### Determination of the share of As replaced by Sb at which AlInAsP (R3m) attains a specified lattice parameter a

The share of As replaced by Sb at which the lattice parameter a of AlInAsP (R3m) reaches 4.1779 Å, within 0.0090 Å, is sought. It is determined by calculations with PBE in VASP 6.6.1. Calculations are available only at the settings 0, 25, 50, 75 and 100 %.

The initial run is carried out at 100 % and gives 4.3141 Å. At the outermost setting used in the first run, the value came out too high, which leaves only the settings on one side. Of these, 50 % is taken next and gives 4.2251 Å.

A straight line through the last two runs reaches the target at about 23 %. The nearest available setting, 25 %, gives 4.1806 Å. Agreement with the target within the tolerance is reached, and the search is closed, three runs having been made.

The following table lists every run mentioned in the preceding text, in the sequence in which the runs were made.

```
share replaced (%),a (Å)
100,4.3141
50,4.2251
25,4.1806
```